Sr2TiO4 (I4/mmm): solving for the biaxial strain in the (001) plane at a given density

For Sr2TiO4 (I4/mmm), which biaxial strain in the (001) plane brings the density to 4.831 g/cm³, within 0.006 g/cm³? Each trial is a CHGNet 0.3.0 calculation in the chgnet package. The available settings are 0, +0.5, +1 and +1.5 %. There are no runs at any other setting.

The first calculation, at 0 %, yields 4.873 g/cm³.

The value so far is too high. Since stretching a crystal usually lowers its density, the next setting to try is +1 %, on the side that this points to. It gives 4.816 g/cm³.

The results at 0 % and +1 % bracket the target. We try +0.5 %, which lies between them: 4.845 g/cm³.

The search ends without a match. The target of 4.831 g/cm³ falls between the results for +0.5 % and +1 %, which are neighbours, but both miss the tolerance. +0.5 % comes closest with 4.845 g/cm³. Interpolating linearly gives about +0.74 % for the target.